The question addressed here is at which biaxial strain in the (11-20) plane the minimum direct gap of Zn3BeS4 (P3m1) comes to 4.24 eV within 0.02 eV. Calculations with PBE0@PBE in GPAW 26.7.0 provide the answer. The crystal structures were relaxed beforehand with r2SCAN. Calculations are available only at the settings -2, -1, 0, +1 and +2 %.

The opening run is made at 0 % and gives 4.56 eV. This value is too high, and a single run does not show which direction to take, so a second run is made at +2 %. It gives 4.25 eV. With the result inside the tolerance, the search is complete after two runs.